Finding a crystal with a given electron affinity among films with (11-20) faces

Among 10 films with (11-20) faces, we look for one with an electron affinity of 4.40 eV, within 0.05 eV. The electron affinity is calculated for one candidate at a time with PBEsol in GPAW. The crystal structures used here had been relaxed beforehand with a different method, r2SCAN. Previous calculations have established the band gap of every candidate. These values are collected in the following table.

```
candidate        crystal structure    film  band gap (eV)
Ga2AsN(11-20)                 P3m1   3.6 Å            2.1
Hg2TeS(11-20)                  R3m   8.8 Å            0.8
GeSnTeSe(11-20)                R3m   8.4 Å            0.8
Hg2SeS(11-20)                 P3m1   8.5 Å            0.9
NaInSe2(11-20)                R-3m   6.0 Å            0.9
YTlS2(11-20)                  R-3m   5.9 Å            0.9
GaBP2(11-20)                   R3m   3.5 Å            1.5
In2SbAs(11-20)                 R3m   6.7 Å            0.3
Cd2TeSe(11-20)                P3m1   4.4 Å            2.4
KBiS2(11-20)                  R-3m  10.4 Å            1.1
```

Earlier results for films with (11-20) faces show that those with a larger band gap mostly have a smaller electron affinity. This trend guides the choice among the candidates.

Starting with Cd2TeSe(11-20), we find an electron affinity of 3.33 eV.

Too low, so we move to a smaller band gap. The choice is KBiS2(11-20), whose band gap is 1.1 eV, and its result is 3.21 eV.

With KBiS2(11-20), the value went the wrong way despite the rule of thumb. Clearly the band gap is not the only factor, and the search continues. To bring the value up toward the target, we take Hg2TeS(11-20), with a smaller band gap of 0.8 eV. Its result is 4.40 eV.

This is close enough to the target of 4.40 eV, so this crystal is the one the search was looking for, found after three runs.